Using PET-MAD-S 1.6 in UPET, I search for the pressure at which the density of TaNbRu2 (P4mm) equals 12.425 g/cm³, within 0.020 g/cm³. The settings at which I am able to carry out runs are 0, 2, 4 and 8 GPa.

I start with a run at 4 GPa and obtain 12.690 g/cm³.

My result is too high at this point. Since pressure raises the density, the next setting should be 0 GPa. It gives 12.434 g/cm³. With this I have reached 12.425 g/cm³ within the tolerance, after two runs in all.